This entry determines, by calculations with r2SCAN in the unnamed plane-wave code, the strain along [110] under uniaxial stress that brings the volume per atom of BeO (P4_2/mnm) to 7.16 Å³ within 0.01 Å³. The settings open to calculation are restricted to -2, -1, 0, +1 and +2 %.

At 0 %, the starting point, the result is 7.11 Å³. The search has so far produced a value that is too low. Because stretching a crystal usually gives it more volume, it proceeds to +1 %, where the result is 7.16 Å³. That result lies within the tolerance, and the search is complete.